To find a minimum direct gap of 0.55 eV, within 0.03 eV, among 13 crystals that contain phosphorus, I ran PBE calculations in CP2K 2026.2 for one candidate after another. These values refer to structures relaxed beforehand with rev-vdW-DF2. The mean atomic mass of each candidate is already known and is listed below.

| candidate | mean atomic mass (u) |
|---|---|
| In2PCl (P-6m2) | 74.0 |
| InPb2PO6 (Pmm2) | 65.6 |
| NiPO3 (C2/m) | 27.5 |
| GaBP2 (P-6m2) | 35.6 |
| Al2PCl (P-6m2) | 30.1 |
| Al2B2PN3 (Pmm2) | 18.6 |
| NiPS3 (C2/m) | 37.2 |
| AlB3P4 (Pmm2) | 22.9 |
| NiPSe3 (C2/m) | 65.3 |
| In2PBr (P-6m2) | 85.1 |
| MnPS3 (C2/m) | 36.4 |
| Ga2PCl (P-6m2) | 51.5 |
| Ga2PBr (P-6m2) | 62.6 |

Among crystals that contain phosphorus, a higher mean atomic mass has generally gone together with a smaller minimum direct gap in earlier results. The selection here is guided accordingly. Starting with GaBP2, the result is 0.96 eV. Since the result is above the target, I chose a crystal with a higher mean atomic mass, namely NiPSe3 (65.3 u), which gave 0.57 eV. This crystal is accordingly the one that was being looked for, and no further candidates need to be examined.